### Finding the strain along [0001] under uniaxial stress that sets the band gap of Cd5Te2SeS2 (R3m)

At which strain along [0001] under uniaxial stress does the band gap of Cd5Te2SeS2 (R3m) reach 0.511 eV, within 0.004 eV? Calculations with r2SCAN in the unnamed code answer this. Only the values -2.25, -1.5, -0.75 and 0 % can be sampled in the calculations.

The search begins at -2.25 %, which gives 0.538 eV. Run one used the outermost setting, and the value came out too high. The remaining settings are all on one side. The search moved to -1.5 %. This run gave 0.510 eV. This is within the tolerance of the target. The search ends here. Interpolation between the runs gives about -1.527 % for a value of exactly 0.511 eV.